The biaxial strain in the (001) plane at which the density of Zn4HgTeSe4 (Imm2) attains 5.83 g/cm³, within 0.01 g/cm³, was located by means of PBE calculations in VASP 6.6.1. Runs are available at -2.4, -1.2, 0, +1.2 and +2.4 % and at no other settings.

The first calculation, at 0 %, gave 5.76 g/cm³.

It is known that stretching a crystal usually lowers its density. With the current value too low, the search moved to −1.2 %, where the result was 5.82 g/cm³. The result is within the tolerance, and no further runs were needed. In total the search took two runs.